Among 11 crystals that contain strontium, a crystal with a maximum atomic spin moment of 3.43 μB, within 0.10 μB, is sought. Calculations with PBEsol in SIESTA are carried out for one candidate after another. All calculations were performed on structures previously relaxed with r2SCAN. The following table lists the candidates together with their density of states near the Fermi level, taken from earlier calculations.

\begin{tabular}{lrr}
\hline
candidate & structure & DOS within 0.2 eV of the Fermi level (states/eV per atom) \\
\hline
SrCu3O4 & P4/mmm & 0.42 \\
SrLaFe2O5 & P4/mmm & 0.45 \\
Sr3Mn2O5 & Immm & 0.18 \\
Sr2FeBiO6 & P4/mmm & 0.18 \\
SrNi3O4 & P4/mmm & 0.63 \\
Sr2FeO3 & Immm & 0.52 \\
SrYFe2O5 & P4/mmm & 0.42 \\
SrSc2FeO6 & R-3 & 0.57 \\
SrLuFe2O5 & P4/mmm & 0.42 \\
Sr3Ni2O5 & Immm & 0.60 \\
Sr2NbFeO6 & P4/mmm & 0.27 \\
\hline
\end{tabular}

Among crystals that contain strontium, a higher density of states near the Fermi level has mostly been found together with a smaller maximum atomic spin moment in earlier results, and the selection was guided accordingly. Sr2FeO3 is calculated first. A maximum atomic spin moment of 2.89 μB is obtained. The last value lies below the target. Moving to a lower density of states near the Fermi level, SrLaFe2O5 (0.45 states/eV per atom) is calculated, and 3.33 μB is obtained. The target 3.43 μB is thereby met, so this crystal was taken as the one looked for.